The pressure at which the band gap of Y4SiO8 (C2/m) reaches 4.13 eV within 0.01 eV is sought. It is determined by r2SCAN calculations with VASP 6.6.1. Results can be obtained at 0, 1.5, 3 and 6 GPa and at no intermediate or additional settings.

The first run, at 0 GPa, gives 4.05 eV.

With the end of the range already tried and found too low, the remaining settings all lay on one side. Of these, 3 GPa was chosen next. It gave 4.13 eV.

The target of 4.13 eV is thus met within the tolerance, and the search is concluded after two runs.